Using r2SCAN in VASP 6.6.1, I compute the volume per atom of one candidate after another among 11 crystals that contain zinc until one is at 28.7 Å³ to within 0.5 Å³. I list the known mean atomic mass of every candidate here:

```
candidate     structure  mean atomic mass (u)
GdZn          CsCl type                 111.3
ZnF2             rutile                  34.5
ZnSe                R3m                  72.2
Zn2C       antifluorite                  47.6
Zn2S3             P-3m1                  45.4
ZnO                  P1                  40.7
Mg2ZnO3           P-3m1                  27.0
ZnAs2C            P-4m2                  56.8
ZnGeSb2            P3m1                  95.4
Zn2Co      antifluorite                  63.2
ZnCd3Ni           Pm-3m                  92.3
```

Earlier results for crystals that contain zinc show that those with a higher mean atomic mass mostly have a larger volume per atom. I use this to choose the next candidate.

Starting with ZnSe, I get a volume per atom of 22.8 Å³. The result is below the target, so I picked ZnGeSb2, with a higher mean atomic mass of 95.4 u. Result: 28.7 Å³. Good enough: this crystal meets the target, and it took two runs.